This search determines the pressure that brings the minimum direct gap of YGaN2 (P-4m2) to 1.947 eV, within 0.010 eV. Calculations use AM05 and are performed in Quantum ESPRESSO 7.5. Runs are available only at the following settings: 0, 2.5, 5 and 7.5 GPa.

Starting at 0 GPa, the result is 1.756 eV.
First run: boundary setting, value too low. Consequently only one direction is open. The next run, with 2.5 GPa, returns 1.832 eV.
The change was in the right direction but too small. Continuing to 5 GPa gives 1.904 eV.
A straight line through the two most recent results crosses the target at approximately 6.5 GPa. Calculated at 7.5 GPa: 1.971 eV.
Between 5 GPa and 7.5 GPa, two neighbouring settings, the computed value passes through the target of 1.947 eV. Neither run lies within the tolerance, however. The nearest value, 1.971 eV, belongs to 7.5 GPa. A linear fit through both results reaches the target at about 6.6 GPa.